We search 10 crystals that contain carbon for a bulk modulus of 208 GPa. The tolerance is 6 GPa. Candidates are calculated one at a time with PET-OMat-S in UPET. Previous calculations already give one property for each candidate. That property is the formation energy. The table shows it.

```
candidate    structure  formation energy (eV/atom)
InFe3C           Pm-3m                      0.0466
ZrVC2             C2/m                     -0.5621
ZnSnTeC     I2_12_12_1                      0.4418
Nb2VCN2         I4/mmm                     -0.8008
TiTaNbC3          I4mm                     -0.7196
HfTa2Mo3C6          Pm                     -0.3463
Nb3CrC2             Cm                     -0.3217
Si3Pb2C5          P3m1                      0.6903
ScReC2        P6_3/mmc                     -0.3932
Zr3Hf3C2N2          Pm                     -1.1624
```

The trend holds within crystals that contain carbon. Earlier results link a higher formation energy to a lower bulk modulus in most cases. So the formation energy guides the choice.

Starting with InFe3C, we obtain 131 GPa.

The last result is too low. So the next candidate has a lower formation energy: ZrVC2, at -0.5621 eV/atom. It gives 235 GPa.

Linear estimate from the last two results: formation energy about -0.4041 eV/atom. Closest remaining candidate ScReC2 (-0.3932 eV/atom) gives 263 GPa.

This goes against the rule of thumb: ScReC2 lies further from the target. The formation energy alone does not decide the outcome. We go on. We are above the target. We pick a crystal with a higher formation energy. That is Nb3CrC2, with -0.3217 eV/atom, and it gives 208 GPa.

This is the crystal we were looking for. Its result matches the target, 208 GPa.